We looked for the biaxial strain in the (100) plane at which NbP (I4_1md) has a mean nearest-neighbour distance of 2.5221 Å, to within 0.0006 Å, using PBEsol in VASP 6.6.1. The possible settings were 0, +0.5, +1 and +1.5 %, and runs were restricted to these.

Starting at 0 %, we obtained 2.5174 Å. Because stretching a crystal usually moves its atoms apart and the last result was too low, the next setting followed directly: +1 %. Its run gave 2.5273 Å. A linear estimate from the last two runs gave about +0.47 %. At +0.5 %, the nearest available setting, the result was 2.5224 Å. That result met the target of 2.5221 Å, and no further runs were made.